For W3MoSi7Ge (Cm), the biaxial strain in the (001) plane is sought at which the mean nearest-neighbour distance equals 2.600 Å to within 0.001 Å. Each run uses PBEsol in VASP 6.6.1. Calculations are available only at 0, +1.2, +2.4 and +3.6 %.

The search begins at 0 %, with a result of 2.590 Å. The value so far is too low. Since stretching a crystal usually moves its atoms apart, the next setting is +1.2 %, which gives 2.595 Å. From a linear estimate through the last two points, the target lies at about +2.4 %. The run at the nearest available setting, +2.4 %, gives 2.600 Å. This meets the target of 2.600 Å within the tolerance, and no further runs are needed.